We search 9 crystals that contain cadmium for an elastic constant C11 of 75 GPa, within 3 GPa, and calculate the elastic constant C11 for one candidate at a time with PBE in SIESTA.

From earlier calculations, I already know the formation energy of every candidate:

| candidate | structure | formation energy (eV/atom) |
|---|---|---|
| Ca4Li2ZnCd | R-3m | -0.15 |
| In2Cd | antifluorite | 0.05 |
| SrCdF4 | R-3m | -3.17 |
| Cd6SeS5 | P3m1 | -0.67 |
| Cd3HgSeS3 | P3m1 | -0.58 |
| CdSn2S3 | P-3m1 | -0.58 |
| CdSe | zinc blende | -0.58 |
| LiCd2Ge | F-43m | -0.09 |
| CdPt3 | Cu3Au type | -0.19 |

Earlier results for crystals that contain cadmium show that those with a higher formation energy mostly have a lower elastic constant C11. I use this to guide the choice. We start with SrCdF4, whose elastic constant C11 comes out at 113 GPa. Because the result is too high, we move to a higher formation energy and choose Cd3HgSeS3 (-0.58 eV/atom). Its result is 73 GPa. That is close enough to 75 GPa, and the search ends with this crystal.